### Tuning the strain normal to the plane of ErGa2 (P6/mmm) by biaxial strain in the (10-10) plane

This protocol describes a search for the biaxial strain in the (10-10) plane at which the strain normal to the plane of ErGa2 (P6/mmm) equals 0.51 % within 0.05 %. All runs use PBEsol in VASP. Each run must use one of the settings -1, -0.5, +0.5 and +1 %. Other settings are not available.

The starting point is +1 %, with a result of -0.50 %. Known from physics: a crystal that is stretched in a plane usually gets thinner across it. With the current value too low, the search moves to -0.5 % and obtains 0.26 %. From a linear estimate through the two most recent runs, the target should lie at about -0.99 %. The next run is at -1 %, the nearest available setting, and gives 0.52 %. The result is within the tolerance, which completes the search. In total we made three runs.